Target: a band gap of 2.9 eV, within 0.2 eV, among 11 crystals that contain lanthanum. Method: r2SCAN in VASP 6.6.1, one candidate per run. Structural relaxation was not part of these runs. It had been done before, with PBEsol. As a guide, the mean atomic mass of each candidate, already known, is listed in the following table.

```
candidate	mean atomic mass (u)
LaMnAg2 (P4/mmm)	102.40
LaYTa2O8 (P2)	59.81
LaYSc2O6 (P-3m1)	41.37
LaAlH6 (R-3m)	21.49
LaScSe3 (P3m1)	84.16
LaFeNi4 (P-6m2)	71.59
La2YCu3O6 (C2/m)	54.45
RbLaSn2S6 (P4/mmm)	65.42
LaGdAu4 (F-43m)	180.67
LaSn4 (Cmcm)	122.75
LaYTa2O8 (C2)	59.81
```

For crystals that contain lanthanum, earlier results suggest that the mean atomic mass and the band gap mostly move in opposite directions. Candidates with a higher mean atomic mass are therefore expected to have a smaller band gap. Starting with RbLaSn2S6, the calculated band gap is 0.0 eV. Because the last result falls short of the target, LaAlH6 is taken next for its lower mean atomic mass of 21.49 u. Its result is 3.0 eV. The deviation is within the tolerance. The crystal sought has therefore been found after two runs.